From 12 crystals of space group Cmmm, a crystal is to be identified whose mean nearest-neighbour distance is 2.3944 Å, within 0.0300 Å. The mean nearest-neighbour distance is obtained one candidate at a time from PBEsol calculations in the unnamed plane-wave code.

Already known for all candidates is the mean atomic mass, listed in the table below.

| candidate | mean atomic mass (u) |
|---|---|
| Cr2AlB2 | 30.5 |
| TiTa4Al18W | 60.0 |
| BaCaO4 | 40.2 |
| ZrTi2NbB8 | 30.5 |
| Sc2BiF9 | 39.2 |
| TaNbAl6 | 54.5 |
| YWO4 | 56.1 |
| GdCo4Ni | 75.3 |
| TaNb3S8 | 59.7 |
| Ta5V | 159.3 |
| MgW | 104.1 |
| Zr4CN3 | 52.4 |

Among crystals of space group Cmmm, a higher mean atomic mass has in earlier results mostly gone with a larger mean nearest-neighbour distance, and the search is guided accordingly. The first crystal calculated is MgW, with a result of 2.6948 Å. To lower the result, the search moves to a lower mean atomic mass: GdCo4Ni, with 75.3 u, gives 2.4470 Å. A straight line through the last two results puts the target at a mean atomic mass of about 69.2 u. Of the crystals left, TiTa4Al18W comes nearest, with 60.0 u. It gives 2.6856 Å. Against the rule of thumb, the result for TiTa4Al18W lies further from the target. Evidently the mean atomic mass does not account for everything, and the search goes on. Since the value is too high, a candidate with a lower mean atomic mass is chosen, namely Cr2AlB2 (30.5 u). The calculation gives 2.0093 Å. The last two results, joined by a straight line, point to a mean atomic mass of about 47.3 u. The nearest candidate left is Zr4CN3 (52.4 u), which gives 2.2854 Å. The last two results suggest, by a linear estimate, a mean atomic mass of about 61.0 u. TaNb3S8 is closest among those left, at 59.7 u. It yields 2.4069 Å. The result matches the target of 2.3944 Å within the tolerance, so this crystal is the one looked for, found after six runs.